This search looks for the pressure that gives YAlO3 (cubic perovskite) a density of 5.512 g/cm³, allowing 0.009 g/cm³. All runs are done in VASP 6.6.1 with r2SCAN. The settings at which a run can be performed are 0, 2.5, 5 and 7.5 GPa, and no intermediate values are available.

Run 1 is made at 7.5 GPa. Result: 5.630 g/cm³.

The current value is too high. Since pressure raises the density, the next run moves to 2.5 GPa, which gives 5.516 g/cm³. This is within the tolerance of the target, and the search stops after two runs.